This entry records the search for the biaxial strain in the (001) plane at which the minimum direct gap of Mg3CdO4 (Pm-3m) reaches 4.514 eV, within 0.020 eV. Each run is an HSE06@PBE calculation performed in GPAW 26.7.0. The calculations start from structures that had already been relaxed at the PBEsol level. Calculations are available only at the following settings: -2, -1, 0, +1 and +2 %.

Starting at −2 %, the value obtained is 4.920 eV. At the extreme setting used first, the value was too high. This leaves only the settings on one side to be tried. The run at −1 % gives 4.842 eV. The direction of the last step was correct, but its size was too small. Continuing in the same direction, the run at +1 % gives 4.638 eV. A linear estimate based on the last two results places the target near +2.2 %. The closest setting that can be used is +2 %, and it yields 4.511 eV. This is close enough to the target of 4.514 eV to satisfy the tolerance. The search therefore ends, having required four runs.

A complete list of the runs, arranged in the order in which they were made, is given in the table below.

| strain (%) | minimum direct gap (eV) |
|---|---|
| −2 | 4.920 |
| −1 | 4.842 |
| 1 | 4.638 |
| 2 | 4.511 |